## Screening crystals that contain selenium for a target band gap

From a set of 12 crystals that contain selenium, a crystal with a band gap of 1.460 eV is sought, with a tolerance of 0.040 eV. The band gap is computed for one candidate at a time using evGW0@r2SCAN in VASP 6.6.1. Prior to these calculations, all structures were relaxed with HSE06+D3. The known values of mean atomic mass for the candidates are given below.

| candidate | mean atomic mass (u) |
|---|---|
| MoSe2 (P6_3/mmc) | 84.6 |
| ZrSe2 (CdI2 type) | 83.1 |
| In2TeSe (P-3m1) | 109.1 |
| Al2TeSe (P-6m2) | 65.1 |
| InSe (P-6m2) | 96.9 |
| ZrSeS (P2/m) | 67.4 |
| H4SeCN2 (Pmc2_1) | 15.4 |
| Sb2Se3 (Pnma) | 96.1 |
| AlIn2Se3 (P1) | 82.3 |
| W2TeSe2S (P3m1) | 114.2 |
| Zr2Se3S (P-3m1) | 75.2 |
| Bi3SbTe4Se2 (Pm) | 141.7 |

Among crystals that contain selenium, a higher mean atomic mass has mostly been found together with a smaller band gap in earlier results, and the search is directed accordingly.

The first candidate is W2TeSe2S, whose band gap comes out as 1.191 eV.

As the result is too low, a candidate with a lower mean atomic mass is taken next. For In2TeSe (109.1 u), the calculation gives 1.159 eV.

The outcome for In2TeSe runs against the rule of thumb, as it moves away from the target. The mean atomic mass is therefore not a complete guide, and further candidates are considered. Being below the target, this result points to a crystal with a lower mean atomic mass. InSe, whose mean atomic mass is 96.9 u, gives 1.464 eV.

With this result the search is complete after three runs. The crystal matches 1.460 eV within the tolerance.